Among 10 films that contain zinc, the aim was to find one whose electron affinity is 4.013 eV, give or take 0.100 eV. Each candidate was calculated in turn with PBE+D3(BJ), using SIESTA 5.4.2. I should mention that the crystal structures were relaxed beforehand with PBEsol, not with the method used here.

For each candidate, the band gap is known from earlier work, and I've listed it below.

```
candidate        crystal structure    film  band gap (eV)
ZnTe(10-10)               wurtzite   3.7 Å          2.641
ZnCdHg4Se6(010)                 Cm  19.2 Å          0.514
MgZn3S4(100)                Pmn2_1   7.7 Å          3.239
Mg3ZnSe4(11-20)               R-3m   3.8 Å          3.043
ZnSb2O6(001)              P4_2/mnm  14.0 Å          0.674
ZnGa2S4(101)                 I-42m  18.6 Å          2.048
ZnSnO3(001)                   C2/m  11.8 Å          1.646
MgZnO2(11-20)                  R3m   6.5 Å          2.206
MgZn2CdO4(010)                  Cm   6.6 Å          1.596
MgZnSeS(11-20)                 R3m   4.0 Å          3.074
```

Earlier results for films that contain zinc show that those with a larger band gap mostly have a smaller electron affinity, and I used that to guide the choice.

1. First up was ZnSb2O6(001), at 6.225 eV.
2. That is too high, so the next candidate had a larger band gap: MgZnO2(11-20), at 2.206 eV. It gave 3.083 eV.
3. Drawing a straight line through the two latest results gives about 1.753 eV for the band gap. ZnSnO3(001), at 1.646 eV, is the nearest of the remaining crystals, and its result was 5.879 eV.
4. A linear estimate from the last two points suggests a band gap of roughly 2.020 eV. The closest remaining candidate is ZnGa2S4(101) at 2.048 eV, which gave 4.018 eV.

This crystal fits the target, so no further candidates needed checking.